This section searches 9 crystals of space group P4/mmm for a crystal with a density of 6.441 g/cm³, to within 0.200 g/cm³. Each candidate in turn is calculated in MACE with MACE-MPA-0. Each candidate's mean atomic mass is known beforehand and appears in the table below.

| candidate | mean atomic mass (u) |
|---|---|
| EuBi2IO4 | 95 |
| KNa2AuO | 60 |
| TaAl2Rh | 84 |
| NaLaTi2Se6 | 73 |
| TiTaAl2 | 71 |
| YSc2AlO6 | 30 |
| V2MnCo | 54 |
| EuSnSO2 | 67 |
| ZrVN2 | 43 |

For crystals of space group P4/mmm, earlier results link a higher mean atomic mass to a higher density in most cases. The choice of the next candidate follows this rule.

The search starts with TiTaAl2. Its density is 7.137 g/cm³.

The result lies above the target. The next candidate therefore has a lower mean atomic mass, namely KNa2AuO at 60 u, and gives 4.232 g/cm³.

Drawing a straight line through the last two points, one expects the target at a mean atomic mass of roughly 68 u. The nearest remaining crystal is EuSnSO2, with 67 u, which yields 6.461 g/cm³.

Here the target of 6.441 g/cm³ is met, and the crystal in question has been found after three runs.